For CdCl2 (R-3m), the lattice thermal conductivity at 300 K is to be brought to 2.1 W/(m K), within 0.1 W/(m K), by varying the biaxial strain in the (0001) plane. Calculations with PBE+D3(BJ) in GPAW 26.7.0 supply the values. No setting other than -1.2, 0, +1.2 and +2.4 % is available for a run.

The first run, at 0 %, gives 2.3 W/(m K). A second point is needed, as the first is too high and says nothing about the trend. At +2.4 % the value is 1.7 W/(m K). The last two runs, joined by a straight line, meet the target near +0.8 %. Of the available settings, +1.2 % is closest. It gives 2.0 W/(m K). With the target at 2.1 W/(m K), the result falls within the tolerance. The search therefore stops.